We look for the biaxial strain in the (001) plane that brings the in-plane stress of Sc4Al2CuAg (P4/mmm) to -0.8 GPa, with a tolerance of 0.2 GPa, using LDA calculations in VASP 6.6.1. The set of available settings is limited to -2, -1, +1 and +2 %.

The first run, at +1 %, gives 0.8 GPa. The value so far is too high. Since more stretching needs more tensile stress, the next setting should be -1 %, which gives -0.8 GPa. That is within the tolerance, so the search finishes after two runs.